The in-plane stress of Zr3Ge3N8 (C2) should come to -1.8 GPa, within 0.2 GPa. Calculations in SevenNet with SevenNet-l3i5 show at which biaxial strain in the (100) plane this happens. Runs are possible only at -1, -0.5, +0.5 and +1 %.

The first run, at -0.5 %, gives -0.8 GPa.
The current result is too high. It is known that more stretching needs more tensile stress. This points to -1 %, which gives -1.7 GPa.
The value falls within the tolerance. No further run is needed.